Here the search runs over 17 films that contain magnesium. The aim is a band gap of 1.245 eV, within 0.090 eV, and each candidate is calculated separately with PBEsol in VASP.

Previous calculations provide the mean nearest-neighbour distance for all candidates. They are shown in the table that follows.

| candidate | crystal structure | film | mean nearest-neighbour distance (Å) |
|---|---|---|---|
| MgZr3(111) | – | 10 Å, Mg at the surface | 3.00 |
| Mg2Bi(010) | Amm2 | 7.1 Å | 3.05 |
| MgCd3(0001) | P6_3/mmc | 7.5 Å | 3.06 |
| MgCdSe2(11-20) | P3m1 | 8.5 Å | 2.55 |
| MgZnCdO3(11-20) | P3m1 | 6.6 Å | 1.94 |
| MgPbO2(100) | P4/nmm | 6.0 Å | 2.12 |
| Mg2CdO3(001) | – | 7 Å, Mg at the surface | 2.15 |
| Mg6Sc5In9(111) | – | 13 Å, Mg at the surface | 3.06 |
| MgAgN(010) | Pnma | 5.4 Å | 2.16 |
| MgZnO2(100) | Pmn2_1 | 6.5 Å | 1.91 |
| Mg15Cd2Ag3(0001) | – | 12 Å, Cd at the surface | 3.01 |
| LiMgSb(110) | half-Heusler | 20.1 Å | 2.71 |
| MgCd2Se3(100) | I-4m2 | 8.6 Å | 2.56 |
| MgTiO3(0001) | R-3 | 4.6 Å | 1.90 |
| MgPbS2(010) | Pmmn | 14.2 Å | 2.65 |
| MgSiAs2(11-20) | P3m1 | 10.1 Å | 2.36 |
| MgZnSe2(11-20) | – | 10 Å, Se at the surface | 2.45 |

Within films that contain magnesium, earlier results show a larger mean nearest-neighbour distance mostly paired with a smaller band gap, and this is what guides the choice here.

1. The first candidate is MgAgN(010), whose band gap comes out as 0.000 eV.
2. This is too low, so the next candidate should have a smaller mean nearest-neighbour distance: MgTiO3(0001), with a mean nearest-neighbour distance of 1.90 Å. It gives 3.457 eV.
3. A straight line through the last two results puts the target at a mean nearest-neighbour distance of about 2.07 Å. Of the remaining candidates, MgPbO2(100) comes nearest, at 2.12 Å, and it gives 1.547 eV.
4. A linear estimate from the last two results places the target near a mean nearest-neighbour distance of 2.15 Å. The closest candidate left is Mg2CdO3(001), with 2.15 Å. It yields 1.267 eV.

Since the result is within the tolerance, the search has found its crystal.